For Cd4TeSe2S (Pmm2), the question was at which strain along [100] under uniaxial stress its band gap would equal 0.30 eV, within 0.01 eV. It was answered with PBEsol calculations run in GPAW 26.7.0. The crystal structures had been relaxed with r2SCAN before these calculations. Only -1.5, 0, +1.5 and +3 % were available as settings for the runs.

The first run, at -1.5 %, gave 0.22 eV. Starting from an extreme setting gave a value that was too low. With every remaining setting on one side, +1.5 % was tried next, and the result was 0.36 eV. The straight line through the two latest points met the target at about +0.2 %. At 0 %, the nearest available setting, the result was 0.30 eV. Since this lay within the tolerance, the search was complete.